Task: find the strain along [111] under uniaxial stress that gave GaAs (zinc blende) a mean nearest-neighbour distance of 2.3959 Å, to within 0.0030 Å. The calculations were done with bond-order in LAMMPS 22 Jul 2025. Calculations were limited to the settings -4.5, -3, -1.5 and 0 %.

At 0 %, the first calculation gave 2.4526 Å. Given a value that was too high, and given that stretching a crystal usually moves its atoms apart, the search moved to -3 %. The calculation returned 2.4146 Å. From the last two runs, a linear estimate put the target at about -4.5 %. The nearest setting we could use was -4.5 %. It gave 2.3977 Å. This fell within the tolerance, so the search was complete after three runs.